Using revTPSS in VASP 6.6.1, calculate the effective hole mass of 12 crystals of four elements one by one until one comes to 1.53 mₑ within 0.05 mₑ. All crystal structures had first been relaxed with PBEsol.

The candidates and their band gaps, known from earlier runs:

| candidate | structure | band gap (eV) |
|---|---|---|
| Al3Ga2AsP4 | R3m | 1.358 |
| BaMgSO | R3m | 2.639 |
| LaAlSi2O7 | C2 | 4.771 |
| Sr4Ca4GeSn3 | Pm | 0.302 |
| SrMgSO | R3m | 2.372 |
| Ga2InAsP2 | Imm2 | 0.899 |
| Sc3AlIn2N6 | P3m1 | 0.682 |
| Al3In2AsP4 | R3m | 1.352 |
| ZrTiPb2O6 | Amm2 | 2.218 |
| ZnCd3SeS3 | R3m | 1.274 |
| ScAl2GaN4 | Pm | 2.982 |
| Li2TiSiO5 | P4/nmm | 3.522 |

For crystals of four elements, a larger band gap has mostly gone with a larger effective hole mass in earlier results. This guides the choice here.

The first crystal calculated is LaAlSi2O7, giving 1.62 mₑ.

Too high, so next a crystal with a smaller band gap: Li2TiSiO5 (band gap 3.522 eV), which gives 1.50 mₑ.

This crystal meets the target of 1.53 mₑ. Search ended after two runs.